### Selecting one of the crystals that contain zirconium by its mean nearest-neighbour distance

We looked for a crystal with a mean nearest-neighbour distance of 2.1871 Å, within 0.0500 Å, among 11 crystals that contain zirconium. Each candidate was calculated in turn with SevenNet-l3i5 in SevenNet. Already known for all candidates was the mean atomic mass, as shown in the following table.

```
candidate	structure	mean atomic mass (u)
ZrHfSiGeO8	I-4m2	42
ZrSiO4	F-43m	31
ZrNb3C2N2	P3m1	53
ZrPd6Mo	Pmm2	103
ZrTiO4	I4_1/a	34
ZrS2	Pnma	52
Zr4Ti4Ag3Hg	I4mm	90
BaZrAl2O6	R32	38
ZrHf	WC type	135
ZrHfGe2O8	P-1	45
ZrHfTa4Nb6N12	Cm	72
```

For crystals that contain zirconium, earlier work had found that the mean nearest-neighbour distance tended to be larger when the mean atomic mass was higher. This served as a guide in choosing candidates.

Starting with ZrPd6Mo, the calculation gave 2.7659 Å. This was too high, so a crystal with a lower mean atomic mass was taken next: ZrHfTa4Nb6N12, whose mean atomic mass was 72 u. It gave 2.1979 Å. This crystal was therefore the one sought, and the search ended after two runs.